**Identifying a crystal with the target formation energy among crystals that contain niobium**

Among 12 crystals that contain niobium, we look for one with a formation energy of −1.027 eV/atom within 0.050 eV/atom, calculating candidates one at a time with PET-OMAD-S in UPET 0.3.1. From earlier calculations, the candidates have the following volumes per atom.

| candidate | structure | volume per atom (Å³) |
|---|---|---|
| Ta3NbWMo3 | Cmm2 | 16.39 |
| NbRuSi | half-Heusler | 16.67 |
| Ti2NbB6 | R-3m | 8.61 |
| ZrNb2Si2N5 | R3m | 9.84 |
| TaNbVN3 | Amm2 | 9.95 |
| LiNbS3 | Amm2 | 22.70 |
| HfNbAlC | P-3m1 | 15.29 |
| Ti4NbN5 | R-3m | 9.53 |
| Ta2Nb3C5 | Amm2 | 11.32 |
| NbGa2 | P6/mmm | 15.68 |
| TaNb3As2P2 | Cm | 16.36 |
| TaNbW2 | F-43m | 16.51 |

Earlier results for crystals that contain niobium show that those with a larger volume per atom mostly have a higher formation energy, which guides the choice. The first candidate, TaNbW2, gives −0.050 eV/atom. Since the result is too high, we turn to a smaller volume per atom and take Ti2NbB6 (8.61 Å³). It gives −1.029 eV/atom. The search therefore ends here, with this crystal as the one sought.